Ni3PtSiGe3 (Pm): setting the density through the choice of biaxial strain in the (001) plane

The aim was a density of 8.99 g/cm³ for Ni3PtSiGe3 (Pm), to within 0.01 g/cm³, by adjusting the biaxial strain in the (001) plane. The calculations used PBE in SIESTA. No settings other than -1.6, -0.8, 0, +0.8 and +1.6 % can be used for the runs.

At 0 %, the calculation gives 8.95 g/cm³. Because stretching a crystal usually lowers its density, and the current value is too low, the appropriate next step is −0.8 %. The run there gives 9.02 g/cm³. Neither −0.8 % nor 0 % gives a result within the tolerance, although the target of 8.99 g/cm³ lies between their results and the two are neighbouring settings. The search therefore ends with no match. The better of the two is −0.8 %, at 9.02 g/cm³, and a straight line between the results would meet the target near −0.46 %.